Calculations with SevenNet-l3i5, performed with SevenNet 0.13.0, are used to establish at which pressure the lattice parameter a of Ga2PN (P3m1) comes to 3.5915 Å within 0.0080 Å. The settings open to calculation are restricted to 0, 2.5, 5 and 10 GPa.

The first run, at 2.5 GPa, gives 3.5456 Å. Because the current result is too low and pressure usually shortens the lattice parameters, the search proceeds to 0 GPa. The value found there is 3.5869 Å. The tolerance is thereby met, and no further runs are needed.